## Searching crystals of space group R3 for a target minimum direct gap

Sought: a crystal among 14 crystals of space group R3 with a minimum direct gap of 1.933 eV, to within 0.200 eV. Calculations use PBE in CP2K, one candidate after another.

Earlier calculations supply the volume per atom for all candidates, which are listed here.

| candidate | volume per atom (Å³) |
|---|---|
| Mg2ZrGeO6 | 11.13 |
| ScAlGaInSe6 | 23.76 |
| MgZnGe2O6 | 10.41 |
| Ru4Si3Ge | 13.74 |
| Sc3AlO6 | 11.03 |
| K6NbAsSe8 | 33.47 |
| Mg2TiSnO6 | 11.35 |
| LuAl3O6 | 9.81 |
| Mg2HfTiO6 | 11.23 |
| YGa2InO6 | 12.10 |
| Y3ScO6 | 13.96 |
| ScAlGaInS6 | 20.06 |
| LuGaIn2O6 | 12.69 |
| Sc3GaO6 | 11.47 |

For crystals of space group R3, earlier results show that the minimum direct gap is mostly smaller when the volume per atom is larger, so the next candidate is chosen with that in mind. The search starts with Mg2ZrGeO6, which gives 3.614 eV. Since the value is too high, ScAlGaInS6 follows, with its larger volume per atom of 20.06 Å³. The result is 1.611 eV. That lies below the target. Choosing a smaller volume per atom leads to Ru4Si3Ge, at 13.74 Å³, which gives 0.301 eV. Against expectation, the value for Ru4Si3Ge moves off target. Other factors besides volume per atom play a part, and the search goes on. Since the value is too low, Mg2HfTiO6 follows, with its smaller volume per atom of 11.23 Å³. The result is 3.786 eV. By a straight line through the last two results, the target lies at a volume per atom of roughly 12.56 Å³. Next is LuGaIn2O6 (12.69 Å³), with a result of 1.922 eV. This crystal is the one that was looked for, so the search ends here.